The objective is a uniaxial stress of −3.6 GPa for W4Se5S3 (Cm), to within 0.6 GPa, by adjusting the strain along [010] under uniaxial stress. Each run is a PBE+D3(BJ) calculation in GPAW 26.7.0. Calculations are available only at the following settings: -3, -1.5, +1.5 and +3 %.

A first calculation at −3 % yields −7.2 GPa. The value so far is too low. Since more stretching needs more tensile stress, the next run uses +1.5 %, which gives 3.0 GPa. A linear estimate from the last two runs places the target near −1.4 %. The run is therefore made at −1.5 %, the closest available setting, and gives −3.4 GPa. This is within the tolerance of the target, and the search ends.